At which strain along [0001] under uniaxial stress does the mean nearest-neighbour distance of Ti3V2Ge3 (P6_3/mcm) reach 2.564 Å, to within 0.001 Å? We answer this with PBE calculations in VASP. Only the settings -1.6, -0.8, 0, +0.8 and +1.6 % are available for runs.

The search begins with a run at -1.6 %, which gives 2.559 Å. Because stretching a crystal usually moves its atoms apart, a value that is too low calls for -0.8 % next. This run gives 2.562 Å. A straight line through the last two runs reaches the target at about -0.27 %. The nearest available setting is 0 %, which gives 2.564 Å. That is within the tolerance, which ends the search after three runs.

All of the runs mentioned so far are collected below in the order they were made.

| strain (%) | mean nearest-neighbour distance (Å) |
|---|---|
| -1.6 | 2.559 |
| -0.8 | 2.562 |
| 0 | 2.564 |